# Target density for Cs2NbCuSe4 (Fddd): a scan over pressure

This search looks for the pressure that brings the density of Cs2NbCuSe4 (Fddd) to 4.99 g/cm³. A deviation of up to 0.02 g/cm³ is accepted. All runs use PET-OMAD-S in UPET. Only the settings 0, 0.5, 1 and 1.5 GPa were available for the runs.

The first run, at 0 GPa, gives 4.72 g/cm³. The result so far is too low. It is known that pressure raises the density. The next run therefore uses 1 GPa. It gives 5.00 g/cm³. This is close enough to the target value of 4.99 g/cm³. The search therefore ends. The exact target of 4.99 g/cm³ would lie at roughly 0.964 GPa, by interpolation between the runs.